### Finding the share of Al replaced by Ga that sets the film height of Al2TeSe (single layer)

The target is a film height of 4.902 Å for Al2TeSe (single layer), with a tolerance of 0.006 Å. The share of Al replaced by Ga is varied, and each setting is calculated with PBE in the unnamed plane-wave code. Only the values 0, 33.3, 50, 83.3 and 100 % can be sampled in the calculations.

At 0 %, the first run gives 5.020 Å. Run one used the outermost setting, and the value came out too high. The remaining settings are all on one side. The search moved to 33.3 %. This run gave 4.967 Å. From a straight line through the last two points, the target lies at about 74 %. The run at 83.3 % gives 4.924 Å. The value moved toward the target but did not reach it. The next run goes further, to 100 %. It gives 4.902 Å. This meets the target of 4.902 Å within the tolerance. The search ends.